Which of 8 crystals that contain oxygen has a minimum direct gap of 3.214 eV, within 0.090 eV? Calculations with HSE06 in PySCF are run for one candidate at a time. All calculations start from structures that had been relaxed with LDA. The mean atomic mass of each candidate needs no new calculation. It is given in the table below.

```json
[
  {"candidate": "BaZrO3", "structure": "cubic perovskite", "mean atomic mass (u)": 55.3},
  {"candidate": "TiO2", "structure": "Fd-3m", "mean atomic mass (u)": 26.6},
  {"candidate": "SnO2", "structure": "Fd-3m", "mean atomic mass (u)": 50.2},
  {"candidate": "BaTiO3", "structure": "cubic perovskite", "mean atomic mass (u)": 46.6},
  {"candidate": "GeO2", "structure": "Fd-3m", "mean atomic mass (u)": 34.9},
  {"candidate": "Cu2O", "structure": "Pn-3m", "mean atomic mass (u)": 47.7},
  {"candidate": "CO2", "structure": "Fd-3m", "mean atomic mass (u)": 14.7},
  {"candidate": "BaSnO3", "structure": "cubic perovskite", "mean atomic mass (u)": 60.8}
]
```

In crystals that contain oxygen, the minimum direct gap and the mean atomic mass have mostly varied in opposite directions in earlier results. The search relies on this tendency when choosing candidates.

First, GeO2 is examined. Its minimum direct gap is 4.811 eV. Since the result is too high, a candidate with a higher mean atomic mass is chosen. SnO2 has a mean atomic mass of 50.2 u and gives 3.300 eV. With this result the sought crystal is found. The search is complete.